Tuning the maximum zone-centre phonon frequency without LO shift of BaCaTi2O6 (Amm2) by biaxial strain in the (001) plane

At which biaxial strain in the (001) plane does the maximum zone-centre phonon frequency without LO shift of BaCaTi2O6 (Amm2) reach 697 cm⁻¹, within 4 cm⁻¹? Calculations with PBE in VASP answer this. Runs are available only at -1, 0, +1 and +2 %.

The run at +2 % comes first and gives 673 cm⁻¹. Run one, at the end of the available range, fell short of the target. This left settings on a single side only. The next choice was +1 %, with a result of 699 cm⁻¹. The target of 697 cm⁻¹ is met within the tolerance, and the search is complete. Exactly 697 cm⁻¹ would follow at about +1.08 %, by interpolation between the runs.